# Crystals that contain silicon with a prescribed minimum direct gap

Calculations with PBE+D3(BJ) in CP2K, done one candidate at a time, are used to find which of 11 crystals that contain silicon has a minimum direct gap of 1.351 eV within 0.100 eV. All structures were first relaxed with r2SCAN.

Known values of mean atomic mass for all candidates are listed below.

| candidate | structure | mean atomic mass (u) |
|---|---|---|
| SiGeSn2O8 | Pmmm | 38.8 |
| SiGe5N8 | Pm | 35.9 |
| Si2N2O | Cmc2_1 | 20.0 |
| MgSiO3 | P2_1/c | 20.1 |
| SiO2 | P6_222 | 20.0 |
| Si3GeSeN4O | P1 | 30.8 |
| SiC | P6_3mc | 20.0 |
| SiC | zinc blende | 20.0 |
| Sr2MgSi2O7 | P-42_1m | 30.6 |
| SiC | wurtzite | 20.0 |
| Si11GeN16 | P1 | 21.6 |

In earlier results for crystals that contain silicon, crystals whose mean atomic mass is higher mostly had a smaller minimum direct gap. The search follows this rule within the family.

For Sr2MgSi2O7, the first candidate, the calculation gives 4.918 eV.

Too high a value calls for a higher mean atomic mass. The candidate SiGeSn2O8, with 38.8 u, is calculated next and gives 1.337 eV.

The search ends here, since this crystal meets the target of 1.351 eV.